**Search over strain along the line at right angles to a shortest lattice vector under uniaxial stress for the film height of Bi3SbSe6 (single layer)**

Calculations with MACE-MPA-0+D3(BJ) in MACE 0.3.16 were used to find the strain along the line at right angles to a shortest lattice vector under uniaxial stress at which the film height of Bi3SbSe6 (single layer) came to 6.930 Å, to within 0.007 Å. Runs were available for -1, 0, +1 and +2 %, and only for these.

At 0 %, the starting point, the result was 6.972 Å. The first value exceeded the target, and a second run at −1 % was needed to find the direction. It gave 7.002 Å. A straight line through the last two runs reached the target at about +1.4 %. The nearest available setting was +1 %, which gave 6.942 Å. The step had been in the right direction but too short. The next run, at +2 %, went further and gave 6.909 Å. The search ended without a setting within the tolerance. Settings +1 % and +2 %, which were neighbours, gave results on either side of 6.930 Å. +1 % came closest with 6.942 Å. Linear interpolation between them placed the target at about +1.4 %.